The question addressed here is at which shear strain between [11-20] and [1-100] the mean nearest-neighbour distance of La2O3 (P-3m1) reaches 2.4303 Å, within 0.0007 Å, and it is answered by r2SCAN calculations in VASP 6.6.1. Calculations are available only at 0, +1.8, +3.6 and +5.4 %, so the answer can be given only in terms of these settings.

A first calculation at 0 % gives a value of 2.4354 Å.

With the first run at one end of the range producing a value that was too high, only settings lying on one side were left to examine. Of these, +1.8 % came next, and the result was 2.4304 Å.

This lies within the tolerance of the target, and the search therefore ends here.